At what strain along the line at right angles to a shortest lattice vector under uniaxial stress does the minimum direct gap of SnAsSe3 (single layer) come to 1.134 eV? A result within 0.002 eV is accepted, and each run is made with HSE03 in VASP 6.6.1. Before the values were computed, the structures were relaxed with PBEsol. The settings at which a calculation may be performed are restricted to 0, +1.2, +2.4 and +4.8 %.

A starting value of 1.129 eV is obtained at 0 %. A result that is too low was obtained at the extreme setting used first. Hence only the settings on the remaining side need be considered. With +2.4 %, the value 1.158 eV is found. Since the target falls between the values obtained at 0 % and +2.4 %, an intermediate setting, +1.2 %, is chosen. The result is 1.141 eV. Between 0 % and +1.2 %, which are neighbours among the available settings, the result passes through 1.134 eV. Neither value is within the tolerance, however. The setting 0 % comes closest, giving 1.129 eV. If a straight line is drawn between the two results, the target is met at about +0.5 %.